This search finds the biaxial strain in the (001) plane for which LuAu (CsCl type) reaches a density of 14.46 g/cm³, with a tolerance of 0.02 g/cm³. Runs use PBEsol in VASP. Calculations can be set up at 0, +1, +2 and +3 % and at no other settings.

Starting at 0 % gives 14.67 g/cm³. The current value is too high, and stretching a crystal usually lowers its density. The search therefore moves to +1 %. The result there is 14.63 g/cm³. Not far enough yet. A run further on, at +2 %, gives 14.47 g/cm³. The result lies within the tolerance, and no further runs are needed.